This page records a search for the biaxial strain in the (001) plane that brings the band gap of SiSn (C2/c) to 0.41 eV (tolerance 0.01 eV), using r2SCAN in VASP. Runs are possible at -1, -0.5, 0, +0.5 and +1 % and at no other settings.

Starting at +0.5 %, I get 0.35 eV. That is too low, and one run does not show which way to go, so I tried -0.5 %. It gives 0.46 eV. By a straight line through the two latest results the target lies at about -0.05 %. At 0 %, the closest available, I get 0.41 eV. That is within the tolerance, so the search ends here.